The question was at which share of Ag replaced by Li the Poisson's ratio of AgBr (rock salt) would reach 0.3997, within 0.0090, and we answered it with PBEsol calculations in VASP 6.6.1. Only the settings 0, 25, 75 and 100 % are admissible for the calculations.

We opened with a run at 100 %. It returned 0.2297. That first run, at the outermost setting, gave a value that was too low. Nothing lay past it, so we went the other way to 25 %, and the result was 0.3841. That step went the right way but not far enough, so we went further, to 0 %. It gave 0.4059. That fell inside the tolerance, and we were done after three runs.